Crystals of space group P-4m2 that contain selenium screened by Young's modulus

Our candidates are 10 crystals of space group P-4m2 that contain selenium. The goal is a Young's modulus of 38 GPa, within 2 GPa. Each calculation uses r2SCAN in GPAW 26.7.0 and covers one crystal.

From earlier calculations, each candidate has a known mean nearest-neighbour distance. The table collects them.

| candidate | mean nearest-neighbour distance (Å) |
|---|---|
| HgCdSe2 | 2.6612 |
| ZnCdSe2 | 2.5107 |
| GaAgSe2 | 2.4907 |
| LiGa3As2Se2 | 2.4577 |
| MnBeSe2 | 2.3414 |
| Zn3HgSe4 | 2.4812 |
| MgZn3Se4 | 2.4687 |
| Ga3CuAs2Se2 | 2.4323 |
| Al3CuAs2Se2 | 2.4351 |
| CsKMgSe2 | 2.9993 |

To choose, we use what earlier results show for crystals of space group P-4m2 that contain selenium. Those with a larger mean nearest-neighbour distance mostly have a lower Young's modulus.

1. We begin with ZnCdSe2 and get 57 GPa.
2. The result is too high. We move to a larger mean nearest-neighbour distance and take HgCdSe2 (2.6612 Å). It gives 39 GPa.

That is close enough to 38 GPa. This crystal is the one we wanted.